## Finding the strain along [010] under uniaxial stress that gives TaNbP2 (Imm2) a desired density

Suppose we need the density of TaNbP2 (Imm2) to be 9.21 g/cm³, within 0.01 g/cm³. Calculations with MACE-MPA-0+D3(BJ) in MACE tell us which strain along [010] under uniaxial stress achieves this. Calculations are available only at the following settings: 0, +1.5, +3 and +4.5 %.

At 0 %, the first run gives 9.27 g/cm³.
With the result too high, we can rely on a simple physical fact: stretching a crystal usually lowers its density. The setting that this suggests next is +1.5 %, and it gives 9.21 g/cm³.
This is close enough to 9.21 g/cm³ to end the search, which took two runs in total.